The question is which of 10 crystals that contain strontium has a volume per atom of 16.01 Å³, within 0.40 Å³. I calculated the volume per atom with MACE-MPA-0 in MACE, one candidate at a time. The table lists the mean atomic mass of each candidate, which was known beforehand:

```
candidate   structure  mean atomic mass (u)
Sr2WO4         I4/mmm                  60.4
BaSrPb2O6        Pmma                  73.5
Sr2HfSnO6        Pmna                  56.8
Ba2SrZr3O9       Cmmm                  52.0
Sr2GaSbO6      P4/mbm                  46.3
BaSrGa4          Pmmm                  84.0
SrAl2Ge2        P-3m1                  57.4
NaSr3BiO6        R-3c                  53.7
SrCaTiO4         I4mm                  34.2
SrCaTa2O6       I-42m                  58.6
```

What helps here is that, in earlier results for crystals that contain strontium, a higher mean atomic mass has mostly come with a larger volume per atom. So the mean atomic mass can guide which one to check. The first candidate is BaSrGa4, and its volume per atom comes out at 27.71 Å³. That's above the target. Next is Ba2SrZr3O9, whose mean atomic mass is lower at 52.0 u, and it gives 15.20 Å³. Going by a straight line through the last two results, the target sits at roughly 54.1 u in mean atomic mass. Next is NaSr3BiO6 (53.7 u), the closest match left, at 15.87 Å³. It's within the tolerance, so this is the one. Total: three runs.